A search of films that contain vanadium for a target density of states near the Fermi level

In this example we ask which of 9 films that contain vanadium has a density of states near the Fermi level of 1.00 states/eV per atom, within 0.02 states/eV per atom. The density of states near the Fermi level is calculated for one candidate at a time, using PBEsol in Quantum ESPRESSO.

We start from earlier calculations, which provide the mean nearest-neighbour distance of each candidate. The following table summarizes them.

```json
[
  {"candidate": "V2N(110)", "crystal structure": "I4_1/amd", "film": "4.2 Å", "mean nearest-neighbour distance (Å)": 1.88},
  {"candidate": "V2MnFe(110)", "crystal structure": "P4/mmm", "film": "8.0 Å", "mean nearest-neighbour distance (Å)": 2.37},
  {"candidate": "V2O3(0001)", "crystal structure": "R-3c", "film": "4.7 Å", "mean nearest-neighbour distance (Å)": 1.82},
  {"candidate": "HfVO4(100)", "crystal structure": "P-42_1m", "film": "4.7 Å", "mean nearest-neighbour distance (Å)": 1.83},
  {"candidate": "Nb3VN4(11-20)", "crystal structure": "P-6m2", "film": "4.4 Å", "mean nearest-neighbour distance (Å)": 1.98},
  {"candidate": "Ta2V(110)", "crystal structure": "I4/mmm", "film": "11.2 Å", "mean nearest-neighbour distance (Å)": 2.63},
  {"candidate": "Ti4VCN4(001)", "crystal structure": "Immm", "film": "7.4 Å", "mean nearest-neighbour distance (Å)": 2.02},
  {"candidate": "Hf2V2SeO7(010)", "crystal structure": "–", "film": "13 Å, Se at the surface", "mean nearest-neighbour distance (Å)": 1.99},
  {"candidate": "V2AsC(11-20)", "crystal structure": "P6_3/mmc", "film": "4.6 Å", "mean nearest-neighbour distance (Å)": 2.10}
]
```

To choose among the candidates, we can draw on earlier results for films that contain vanadium. In these, crystals with a larger mean nearest-neighbour distance mostly have a higher density of states near the Fermi level.

1. To begin with, we calculate Ti4VCN4(001) and find a density of states near the Fermi level of 0.59 states/eV per atom.
2. The result lies below the target. We therefore turn to V2MnFe(110), which has a larger mean nearest-neighbour distance of 2.37 Å, and obtain 0.90 states/eV per atom.
3. This is too low, so we next choose a crystal with a larger mean nearest-neighbour distance: Ta2V(110), whose mean nearest-neighbour distance is 2.63 Å. It gives 1.39 states/eV per atom.

After three runs, the search can be brought to a close. The results so far, read together with the guiding rule, place the mean nearest-neighbour distance of the wanted crystal between 2.37 Å and 2.63 Å. None of the candidates not yet tried lies in this interval. The nearest value obtained was that of V2MnFe(110), at 0.90 states/eV per atom.